Which of 10 crystals of space group R-3m has a transverse speed of sound of 1.683 km/s, within 0.100 km/s, is examined here with PBEsol in Quantum ESPRESSO 7.5, the transverse speed of sound being calculated for one candidate at a time.

Known values of the mean atomic mass for the candidates are collected in the following table.

```json
[
  {"candidate": "RbYS2", "mean atomic mass (u)": 59.6},
  {"candidate": "Ba2HN", "mean atomic mass (u)": 72.4},
  {"candidate": "Zr2PC", "mean atomic mass (u)": 56.4},
  {"candidate": "Sr2HN", "mean atomic mass (u)": 47.6},
  {"candidate": "CaPbF4", "mean atomic mass (u)": 53.9},
  {"candidate": "CaSi2", "mean atomic mass (u)": 32.1},
  {"candidate": "AuIrSe2", "mean atomic mass (u)": 136.8},
  {"candidate": "Zr2CN", "mean atomic mass (u)": 52.1},
  {"candidate": "Ca2HN", "mean atomic mass (u)": 23.8},
  {"candidate": "Sc4C3", "mean atomic mass (u)": 30.8}
]
```

Among crystals of space group R-3m, a higher mean atomic mass has been found in earlier results to go mostly with a lower transverse speed of sound, and the selection was guided accordingly.

The first candidate is CaSi2, for which a transverse speed of sound of 4.445 km/s is obtained. The result lies above the target. Accordingly, AuIrSe2, whose mean atomic mass of 136.8 u is higher, is calculated next and gives 1.670 km/s. This crystal is therefore the one that was sought, and the search was concluded after two runs.